Target: effective electron mass of 0.17 mₑ, within 0.02 mₑ, among 13 crystals that contain oxygen. Method PBE+D3(BJ), program VASP, one candidate per run. The calculations used structures previously relaxed with PBEsol.

Values of minimum direct gap for the candidates are known from earlier calculations and are given in the following table.

\begin{tabular}{lr}
\hline
candidate & minimum direct gap (eV) \\
\hline
MgZnO2 (Cm) & 1.972 \\
ZnCdSnO4 (Imma) & 0.556 \\
Na3Cu5O4 (Cm) & 0.914 \\
SiGe2SnO8 (Imm2) & 1.769 \\
BiSbO4 (P2\_1/c) & 1.593 \\
ZnCdSiO4 (Imma) & 1.179 \\
SiGe3O8 (P2/m) & 2.153 \\
Si2GeO6 (C222) & 4.691 \\
MgZn2CdO4 (R3m) & 0.568 \\
KLaSn2O6 (P4/mmm) & 2.046 \\
SiO2 (C2) & 5.733 \\
InGaZnO4 (R3m) & 1.269 \\
LiAgCO3 (Cc) & 2.546 \\
\hline
\end{tabular}

The selection was guided by earlier results for crystals that contain oxygen, according to which those with a larger minimum direct gap mostly have a larger effective electron mass.

Starting with Na3Cu5O4, an effective electron mass of 1.04 mₑ is obtained. This is too high, so a crystal with a smaller minimum direct gap is taken next: ZnCdSnO4, with 0.556 eV. It gives 0.18 mₑ. With this result the search ends, since this crystal is the one being looked for.